A target band gap among crystals that contain germanium

Which of 12 crystals that contain germanium has a band gap of 0.7 eV, within 0.1 eV? To answer this, candidates are calculated one after another with PBE+D3 in SIESTA.

For each candidate, the mean nearest-neighbour distance was already available from earlier calculations:

| candidate | structure | mean nearest-neighbour distance (Å) |
|---|---|---|
| Ge3N4 | Fd-3m | 1.95 |
| CaMgGe | half-Heusler | 2.92 |
| ZnCu2GeTe4 | I-42m | 2.58 |
| Ge3SnO8 | P2 | 1.92 |
| Mg2SiGeN4 | Pc | 1.86 |
| Si2GeSnO8 | Immm | 1.84 |
| ZnBeGe2As2P2 | C2 | 2.27 |
| MgZnGe2O6 | R3 | 1.93 |
| SiGe5Sn2 | I-4 | 2.52 |
| SiGe5Sn2 | Ama2 | 2.52 |
| Si2GeSnO8 | Pmmm | 1.84 |
| GeO2 | P4_2/mnm | 1.91 |

The choice was guided by earlier results for crystals that contain germanium, among which those with a larger mean nearest-neighbour distance mostly have a smaller band gap.

Si2GeSnO8 (Immm) is calculated first, with a result of 1.8 eV. Because this is too high, we move to a larger mean nearest-neighbour distance and calculate ZnBeGe2As2P2, whose mean nearest-neighbour distance is 2.27 Å. This gives 0.7 eV. This is within the tolerance, and the search ended after two runs with this crystal.